The question is at which share of Al replaced by Ga the density of Al2AsP (Pmc2_1) reaches 3.1 g/cm³, within 0.1 g/cm³. I answer it with GFN1-xTB calculations in tblite. Keep in mind that the setup allows 0, 25, 50 and 75 % and nothing else.

The first result, at 50 %, is 3.8 g/cm³. Too high so far, and one point does not show which way to move. A second run at 75 % gives 4.1 g/cm³. Since the last step moves away from the target, I run 0 % instead and get 3.1 g/cm³. That is within the tolerance, and the search stops here.